The question addressed is which of 14 crystals that contain phosphorus reaches a mean nearest-neighbour distance of 2.424 Å, within 0.020 Å. The mean nearest-neighbour distance is obtained candidate by candidate from PET-MAD-S 1.6 calculations in UPET. As a basis for the selection, the table lists the previously known mean atomic mass of each candidate.

| candidate | mean atomic mass (u) |
|---|---|
| Hg4PTe2Br (Pmm2) | 146 |
| Ca3PCl3 (Pm-3m) | 37 |
| Ga3PN2 (P3m1) | 45 |
| AlIn5SbAs3P2 (P1) | 84 |
| Al5P4N (Imm2) | 27 |
| Al4SbAsP2 (Amm2) | 46 |
| GaBP2 (Pmc2_1) | 36 |
| GaIn4As3P2 (R3m) | 82 |
| Hf3P4 (C2/m) | 94 |
| Ga2In2SbAsP2 (P3m1) | 78 |
| Al4SbAsP2 (Pm) | 46 |
| InPS2 (P-6m2) | 52 |
| Al4P3N (P-43m) | 27 |
| Fe2SiP (Pmc2_1) | 43 |

Since earlier results for crystals that contain phosphorus show a larger mean nearest-neighbour distance mostly where the mean atomic mass is higher, the candidates are chosen with this in view.

Starting with Al5P4N, one obtains a mean nearest-neighbour distance of 2.188 Å. This is too low, so a crystal with a higher mean atomic mass is taken next. The choice is InPS2, with a mean atomic mass of 52 u, and it gives 2.517 Å. A linear estimate from the two latest results gives a mean atomic mass of approximately 45 u. Of the candidates not yet calculated, Ga3PN2 lies nearest at 45 u, and it yields 2.027 Å. As the result falls short of the target, the next candidate should have a higher mean atomic mass. Al4SbAsP2 (Amm2), at 46 u, is chosen and yields 2.435 Å. This result matches the target within the tolerance, so the crystal is the one being looked for. The search required four runs.